## Finding the biaxial strain in the (11-20) plane at which Al4GaAs5 (R3m) reaches the wanted density

The task is to find the biaxial strain in the (11-20) plane at which Al4GaAs5 (R3m) has a density of 3.944 g/cm³, within 0.006 g/cm³. I use PET-OMat-S calculations in UPET 0.3.1 for it. The available runs cover -1, -0.5, 0, +0.5 and +1 %, with nothing in between.

My first run is at 0 %. It gives 3.886 g/cm³. At this point the result is too low, and stretching a crystal usually lowers its density. That points to -0.5 %, and the run there gives 3.914 g/cm³. A straight line through the last two runs reaches the target at about -1.04 %. The nearest setting available is -1 %, and it gives 3.941 g/cm³. That result is close enough to 3.944 g/cm³, and the search ends after three runs.